We want to find the biaxial strain in the (111) plane at which the volume per atom of AlF3 (ReO3 type) comes to 12.20 Å³, to within 0.02 Å³, using MACE-MPA-0 calculations in MACE. The available settings are -0.75, 0, +0.75 and +1.5 %, and any answer must come from this list.

A first run at 0 % yields 12.08 Å³. Our current value was too low. Physics helps here: stretching a crystal usually gives it more volume. That fixes the side of the next setting, +0.75 %, and the run there gave 12.19 Å³. This result is inside the tolerance, so the search is complete.